Aim of this experiment: find, among 14 crystals of space group Pmmm, one with a mean nearest-neighbour distance of 2.246 Å (tolerance 0.020 Å). Method: LDA in SIESTA, one candidate after the other.

For every candidate, the mean atomic mass is known beforehand. It is given in the following table.

| candidate | mean atomic mass (u) |
|---|---|
| Al3RhRu2 | 64.3 |
| LiSbS2 | 48.2 |
| Fe2Ni3Pt3 | 109.1 |
| Co3PtSi8 | 49.7 |
| Co3PdSi8 | 42.3 |
| Pb8Se7S | 140.2 |
| CoNiW2 | 121.3 |
| Ti3MoSi4 | 44.0 |
| Na3InO2 | 36.0 |
| NiPdPtRu | 115.3 |
| HfIr2WO8 | 72.9 |
| Ta3Mo5 | 127.8 |
| Co3NiSi8 | 38.3 |
| Mn2AlCu | 50.1 |

For crystals of space group Pmmm, earlier results indicate that the mean nearest-neighbour distance is mostly larger when the mean atomic mass is higher. The next candidate is chosen with this in mind.

Run 1: LiSbS2, which gives 2.427 Å. The value exceeds the target. A candidate with a lower mean atomic mass is Na3InO2 (36.0 u), and its result is 2.234 Å. This value matches the target of 2.246 Å, so the crystal is the one sought, and we stop here.